### ZrCl2 (R3m): number of layers needed for a given band gap

Target: band gap of 0.874 eV for ZrCl2 (R3m), within 0.009 eV. Setting to vary: number of layers. Calculations with PBE+D3(BJ) in VASP. The available settings are 1, 2, 3 and 5 layers. Nothing in between can be run.

Started at 3 layers. Result: 0.835 eV. Too low. Probe at 2 layers to find the direction. It gives 0.877 eV. That is within the tolerance. We stop here.